Question: which of 11 crystals that contain zinc reaches a minimum direct gap of 3.236 eV, to within 0.100 eV? Candidates are run one after another with HSE06@PBE in GPAW. All geometries were relaxed with PBEsol first, and the values here were calculated on those.

The mean atomic mass is already known for every candidate and is listed below.

```
candidate            mean atomic mass (u)
Mg2ZnCdS4 (P4mm)                       44
MgZnCd2Se4 (P3m1)                      79
Zn2Pb2Te2SeS (P3m1)                   114
MgZn2O3 (Imm2)                         34
Mg3ZnCd4Te8 (I-4m2)                   101
Mg4ZnCdO6 (P-3m1)                      31
CaZn3O4 (P-43m)                        38
ZnCd2Te3 (Imm2)                       112
ZrZn2SiO6 (R3)                         35
CaZnO2 (Pmmn)                          34
Zn2AsI (P3m1)                          83
```

Among crystals that contain zinc, a higher mean atomic mass has mostly gone with a smaller minimum direct gap in earlier results, and the search uses that as a guide.

Starting with Zn2Pb2Te2SeS, we get 1.791 eV. Since that is too low, we pick MgZnCd2Se4, whose mean atomic mass is lower at 79 u. Its result is 1.915 eV. That is too low, so next comes a crystal with a lower mean atomic mass: Mg2ZnCdS4, at 44 u. It gives 2.376 eV. The result is below the target, so the next candidate should have a lower mean atomic mass. Mg4ZnCdO6, with 31 u, comes out at 3.944 eV. Drawing a straight line through the last two points, the target should sit near a mean atomic mass of 37 u. CaZn3O4 is nearest among those left, with 38 u, and comes out at 3.177 eV. This crystal is the one we were after, and the search ends.